**Screening crystals that contain iridium for a target maximum atomic spin moment**

Of 15 crystals that contain iridium, the aim was to identify one with a maximum atomic spin moment of 2.7 μB, to within 0.2 μB. The maximum atomic spin moment was obtained with PBE+U in VASP, candidate by candidate.

The volume per atom of each candidate was already known from earlier calculations and is listed below.

| candidate | structure | volume per atom (Å³) |
|---|---|---|
| Gd6Ir6As17 | I-43m | 21.0 |
| Mn3IrF12 | Im-3m | 16.0 |
| Mg2NiIrO6 | P2_1/c | 10.3 |
| GdAl8Cd2Ir2 | Cmcm | 17.2 |
| Ba3NiIrO6 | R-3c | 15.6 |
| LiNiIrO4 | P1 | 10.9 |
| EuIr2SiGe | P4/nmm | 18.4 |
| EuIn9Ir2 | P6/mmm | 25.1 |
| Gd3Cd8Ir4 | Fm-3m | 20.9 |
| Eu2AlIr4Si4 | Cmcm | 18.8 |
| La3Gd2Ir2 | C2/c | 29.5 |
| Sr2CoIrO6 | P-1 | 12.7 |
| Gd2Al9RhIr2 | Cmcm | 17.0 |
| GdIr4B4 | P4_2/n | 13.0 |
| Mg2FeIrO6 | P2_1/c | 10.3 |

The choice was guided by earlier results for crystals that contain iridium, in which a larger volume per atom mostly went with a larger maximum atomic spin moment.

Starting with GdAl8Cd2Ir2, the maximum atomic spin moment was found to be 6.9 μB. To bring the value down, the search moved to a smaller volume per atom: Mg2NiIrO6, with 10.3 Å³, gave 1.7 μB. Based on a linear estimate from the last two results, the target corresponded to a volume per atom of about 11.6 Å³. Next came LiNiIrO4, the nearest remaining candidate (10.9 Å³), which gave 1.8 μB. As the result lay below the target, GdIr4B4 was taken next for its larger volume per atom of 13.0 Å³, and it gave 6.9 μB. The result was too high. A candidate with a smaller volume per atom was therefore chosen, Sr2CoIrO6 at 12.7 Å³, and it gave 2.7 μB. This crystal therefore matched the target of 2.7 μB, and the search was complete after five runs.